Target: an effective electron mass of 0.081 mₑ, within 0.010 mₑ, among 11 crystals with the zinc-blende structure. Calculations are MS2 in GPAW 26.7.0, one candidate per run.

Here is the band gap of each candidate, as known from earlier work:

```
candidate  band gap (eV)
BSb                 0.85
CdSe                0.92
AlN                 3.63
AlAs                1.80
SnC                 0.79
BN                  4.96
GaN                 1.60
SiSn                0.92
ZnSe                1.68
BAs                 1.54
ZnTe                1.61
```

Among crystals with the zinc-blende structure, a larger band gap has mostly gone with a larger effective electron mass in earlier results, so I let that guide the choice. I started with BN and got 0.375 mₑ. To bring the value down I chose AlAs, whose band gap of 1.80 eV is smaller. Its result is 0.320 mₑ. That is too high, so next is a crystal with a smaller band gap: SnC, at 0.79 eV. It gives 0.072 mₑ. Good enough: this crystal meets the target, and it took three runs.